Reaching a target minimum direct gap in K2S (antifluorite) by varying the thickness of a film with (111) faces

Goal: a minimum direct gap of 1.767 eV for K2S (antifluorite), within 0.010 eV, by choosing the thickness of a film with (111) faces. Method: PBE, run in GPAW 26.7.0. The atomic positions and cells had already been relaxed with r2SCAN. Runs are available only at 4.2, 8.5, 12.7 and 17 Å.

The search starts at 17 Å, which gives 2.008 eV. The first run used an extreme setting. Its value is too high. Only settings on one side remain. The next run uses 8.5 Å. It gives 1.939 eV. Right direction, not yet far enough. The run at 4.2 Å yields 1.764 eV. That result is close enough to the target of 1.767 eV. The search stops here.